## Search over biaxial strain in the (0001) plane for the density of Ta4RuS8 (P-3m1)

Search over biaxial strain in the (0001) plane for Ta4RuS8 (P-3m1). Target density: 7.954 g/cm³ ± 0.030 g/cm³. Method PBE+D3(BJ), program VASP 6.6.1. The grid of settings is fixed at -1.5, 0, +1.5 and +3 %, so every run has to use one of these.

The first calculation, at +3 %, returns 7.621 g/cm³. As stretching a crystal usually lowers its density, a value that is too low calls for a step toward +1.5 %. That run gives 7.792 g/cm³. Drawing a line through the last two results gives about +0.1 %. At 0 % the result is 7.974 g/cm³. This result is close enough to 7.954 g/cm³, and the search ends.